The task is to find the pressure that gives NbAs (I4_1md) a Poisson's ratio of 0.2964, to within 0.0010. The runs use PET-OMAD-S in UPET. Calculations are available only at the following settings: 0, 2.5, 5 and 10 GPa.

The search begins at 5 GPa, with a result of 0.3026. Since the result is too high and one run cannot tell the direction, a second run follows at 2.5 GPa. It gives 0.2968. This lies within the tolerance of the target, so the search ends after two runs.